We ask at which biaxial strain in the (11-20) plane the band gap of Zn3HgTe4 (P3m1) reaches 0.71 eV, within 0.02 eV, and answer this with r2SCAN calculations in GPAW 26.7.0. It should be kept in mind that the calculations were restricted to -1.5, 0, +1.5 and +3 %.

A first calculation at -1.5 % gives a value of 0.94 eV. Starting from an end setting, the search obtained a value above the target, so only settings on the opposite side remain under consideration. Of these, +1.5 % is taken next and gives 0.70 eV. That result is close enough to the target, so no further runs are needed. In total the search took two runs.